The aim is to find the pressure at which the lattice parameter a of AlGa3B2N6 (Cm) reaches 10.973 Å, within 0.008 Å. Calculations with PET-OMAD-S in UPET 0.3.1 are used to answer this. Runs can be carried out at 0, 4, 8 and 12 GPa, and at no other settings.

Starting at 0 GPa, the calculation returns 11.085 Å.

Given that pressure usually shortens the lattice parameters, and that the present value is too high, the setting 8 GPa follows. Its result is 10.973 Å. In total two runs were needed, as this result falls within the tolerance.